Among 15 crystals that contain oxygen, we look for one with a density of 2.088 g/cm³ within 0.200 g/cm³. The density is calculated for one candidate at a time with RPBE in VASP. Below, each candidate is listed with its known mean atomic mass.

| candidate | structure | mean atomic mass (u) |
|---|---|---|
| Sr2ZrO4 | I4/mmm | 47.21 |
| BaSrHf2O6 | Fm-3m | 67.79 |
| HfSiO4 | P-3m1 | 45.10 |
| TiO2 | rutile | 26.62 |
| ZrHfGe2O8 | I-4m2 | 45.25 |
| ZrSiO4 | P-3m1 | 30.55 |
| ZrHfSi2O8 | I-4m2 | 37.82 |
| BaSrTi2O6 | Fm-3m | 41.67 |
| ZrHfO4 | I-4m2 | 55.62 |
| TiSiO4 | P-3m1 | 23.32 |
| HfAl2PbO6 | P4/mmm | 53.56 |
| LaYTi2O6 | Fm-3m | 41.95 |
| SiCO4 | P-3m1 | 17.35 |
| LaTaO4 | P-4m2 | 63.98 |
| BaSrZrHfO6 | F-43m | 59.07 |

Among crystals that contain oxygen, a higher mean atomic mass mostly goes with a higher density. This is known from earlier results. We use it to choose the next candidate.

The first calculation, for LaTaO4, gives 8.080 g/cm³. Too high a result calls for a lower mean atomic mass. The candidate TiO2, at 26.62 u, gives 4.041 g/cm³. This result is too high, so the next candidate should have a lower mean atomic mass. It is SiCO4, with a mean atomic mass of 17.35 u, and gives 2.027 g/cm³. The result agrees with the target of 2.088 g/cm³ within the tolerance. This crystal is the one looked for.